The transverse speed of sound of crystals of three elements: looking for a match

One at a time, 10 crystals of three elements are examined with PBE in VASP to find a crystal whose transverse speed of sound comes to 1.230 km/s, within 0.200 km/s.

For each candidate, the mean atomic mass is available in advance, as shown here.

```
candidate                  mean atomic mass (u)
Al2SbP (P3m1)                             51.67
ZrVC2 (P4/mmm)                            41.55
Sc4InN5 (I4/m)                            36.47
GePbSe2 (P4/mmm)                         109.44
ScGa2N3 (P6_3mc)                          37.74
Sc3AlN (Pm-3m)                            35.17
RbPbI3 (cubic perovskite)                134.67
Al3P2N (I-4m2)                            26.15
TiRuTe (half-Heusler)                     92.18
Cs4IBr3 (Im-3m)                          112.28
```

In crystals of three elements, as earlier calculations show, a higher mean atomic mass mostly coincides with a lower transverse speed of sound. The search takes this tendency as its guide.

The first candidate is TiRuTe, whose transverse speed of sound comes out as 2.605 km/s.

Since the value is too high, the next candidate should have a higher mean atomic mass. RbPbI3, with 134.67 u, gives 1.199 km/s.

This crystal is therefore the one sought, and the search ends here.